### Progress on screening crystals of space group Imm2 by maximum zone-centre phonon frequency without LO shift

We have 12 crystals of space group Imm2 and want one whose maximum zone-centre phonon frequency without LO shift is 531 cm⁻¹, give or take 20 cm⁻¹. The maximum zone-centre phonon frequency without LO shift is calculated with r2SCAN in the unnamed code, one candidate at a time.

We already have the mean nearest-neighbour distance for all candidates from earlier work, as follows.

| candidate | mean nearest-neighbour distance (Å) |
|---|---|
| Ga2InSb3 | 2.682 |
| Ga3Sb2As | 2.527 |
| Ga2In3As5 | 2.522 |
| AlGa2SbAs2 | 2.503 |
| Ga2Se3 | 2.381 |
| GaIn2Sb3 | 2.719 |
| AgSi2P3 | 2.263 |
| VMoN2 | 2.112 |
| In5As4P | 2.611 |
| GaIn2N3 | 2.021 |
| In5SbAs4 | 2.662 |
| AlGaInP3 | 2.404 |

Earlier results for crystals of space group Imm2 show that those with a larger mean nearest-neighbour distance mostly have a lower maximum zone-centre phonon frequency without LO shift. We use this to guide the choice.

The first candidate is Ga2Se3, and it gives 280 cm⁻¹.

Too low. Going to a smaller mean nearest-neighbour distance, we tried GaIn2N3 (2.021 Å) and got 630 cm⁻¹.

Going by a linear estimate from the last two results, the target lies at a mean nearest-neighbour distance of about 2.123 Å. The best match left is VMoN2 at 2.112 Å, giving 643 cm⁻¹.

The rule of thumb did not hold for VMoN2, whose result is further from the target. Other factors besides the mean nearest-neighbour distance play a part, so we keep going. To bring the value down to the target, we chose a crystal with a larger mean nearest-neighbour distance, namely AgSi2P3 at 2.263 Å. The result is 530 cm⁻¹.

That matches the target of 531 cm⁻¹, so this crystal is our answer and the search is done.